Aim of this series: pick out, from 11 crystals that contain lutetium, a crystal with a mean nearest-neighbour distance of 2.2463 Å within 0.0200 Å, calculating one candidate at a time with PET-OMAD-S in UPET 0.3.1. Candidates, with their mean atomic mass already known:

```
candidate  structure  mean atomic mass (u)
LuPtBi         P-43m                   193
LuHf2B6         R-3m                    66
LuZrRu2      Heusler                   117
LuAlSnC2       P-4m2                    69
LuRh3B         Pm-3m                    99
LuInPd2      Heusler                   126
LuYNi2Sb2      P-4m2                   104
LuAlHgC2       P-4m2                    85
LuCu2Si2      I4/mmm                    72
LuPtSn         P-62m                   163
Lu2ScZn9       P-3m1                    82
```

For crystals that contain lutetium, earlier results showed mean atomic mass and mean nearest-neighbour distance rising together: where the mean atomic mass was higher, the mean nearest-neighbour distance was mostly larger as well. The candidates were chosen accordingly. Started with LuHf2B6, which gave 2.0479 Å. To bring the value up toward the target, a higher mean atomic mass was tried: LuRh3B, at 99 u, which gave 2.2326 Å. The value fell within the tolerance, so the search ended with this crystal.